The question is which of 12 crystals with the cubic perovskite structure has a mean nearest-neighbour distance of 3.251 Å, within 0.040 Å. We calculate the mean nearest-neighbour distance with PET-OMat-S in UPET, one candidate at a time.

Below is the mean atomic mass of each candidate, which is available before any of the new calculations.

```
candidate  mean atomic mass (u)
LaFeTe3                     116
KPdF3                        41
YFeS3                        48
KCaF3                        27
ZnInH3                       37
BaRuO3                       57
RbHgBr3                     105
SrNbO3                       46
NaGeI3                       95
TiClF3                       28
KGeI3                        98
AlBiO3                       57
```

We let earlier results guide the search. For crystals with the cubic perovskite structure, those with a higher mean atomic mass have mostly shown a larger mean nearest-neighbour distance.

The first candidate is TiClF3, and its mean nearest-neighbour distance comes out as 2.168 Å. The target lies higher, so we went to a crystal with a higher mean atomic mass: KGeI3, at 98 u, which gives 3.225 Å. That matches the target of 3.251 Å within the tolerance, and the search ends after two runs.